**Which biaxial strain in the (0001) plane gives GeBi2Sb2Te7 (P-3m1) the density we want?**

Using rev-vdW-DF2 in Quantum ESPRESSO, we search for the biaxial strain in the (0001) plane at which the density of GeBi2Sb2Te7 (P-3m1) equals 7.193 g/cm³ within 0.010 g/cm³. The available runs cover -3.6, -2.4, -1.2 and 0 %, and no other settings.

Our first run is at 0 %. The result is 6.948 g/cm³. The current value is too low. We know that stretching a crystal usually lowers its density. That points to -2.4 % as the next setting, and it gives 7.106 g/cm³.

A linear estimate based on the last two runs points to about -3.7 %. We take the nearest available setting, -3.6 %, which gives 7.188 g/cm³. We are within the tolerance now, so the search stops here after three runs.